This part of the data set looks for a crystal among 10 films with (110) faces whose electron affinity is 2.5 eV, to within 0.1 eV. Candidates are calculated one after the other with r2SCAN+D4 in VASP. The calculations start from crystal structures that had previously been relaxed with PBEsol.

Values of the band gap for all candidates, taken from earlier calculations, appear in the following table.

| candidate | crystal structure | film | band gap (eV) |
|---|---|---|---|
| InAs(110) | – | 9 Å, As at the surface | 1.193 |
| In2AsN(110) | – | 9 Å, N at the surface | 0.161 |
| LiTeH(110) | Pmc2_1 | 3.7 Å | 3.670 |
| HgTe(110) | zinc blende | 13.8 Å | 0.521 |
| RbI(110) | CsCl type | 18.5 Å | 3.987 |
| In2AsP(110) | – | 9 Å, P at the surface | 1.244 |
| In2SbAs(110) | – | 9 Å, Sb at the surface | 0.915 |
| SiC(110) | zinc blende | 6.2 Å, H-capped | 2.853 |
| CdTe(110) | zinc blende | 13.9 Å | 1.732 |
| SrTe(110) | rock salt | 18.7 Å | 1.772 |

Among films with (110) faces, earlier results indicate that a larger band gap mostly goes with a smaller electron affinity, so the search was steered by the band gap of each candidate.

A first calculation, for RbI(110), returns 1.2 eV.

That result is too low, so the next candidate is a crystal with a smaller band gap: SiC(110), whose band gap is 2.853 eV. It gives 2.5 eV.

This crystal is the one that was looked for, and the search stopped here.